**Determination of the share of Ge replaced by C at which Si2Ge2Sn (Cm) attains a prescribed lattice parameter b**

It is asked at which share of Ge replaced by C the lattice parameter b of Si2Ge2Sn (Cm) reaches 3.80 Å, within 0.04 Å. The question is answered by calculations with LDA in SIESTA 5.4.2. The settings open to calculation are restricted to 0, 25, 50 and 75 %.

The starting point is 0 %, for which 4.02 Å is found. A value that is too high was obtained in the first run, which used the end point of the range of settings. The remaining settings all lie on one side of it, and 25 % is taken next. It gives 3.83 Å. This value lies within the tolerance of the target, so the search is concluded after two runs.